Finding the biaxial strain in the (001) plane that gives MgZnCd2O4 (Pm) the wanted density

We look for the biaxial strain in the (001) plane that brings the density of MgZnCd2O4 (Pm) to 5.336 g/cm³, to within 0.009 g/cm³, calculating with MACE-MPA-0 in MACE. The settings available for the runs were 0, +1.2, +2.4 and +3.6 %, and no others.

The search begins at 0 %, with a result of 5.464 g/cm³. The value so far is too high. Since stretching a crystal usually lowers its density, the next setting should lie on the side that corrects this, so we try +2.4 %, which gives 5.341 g/cm³. With this result inside the tolerance, we can stop the search.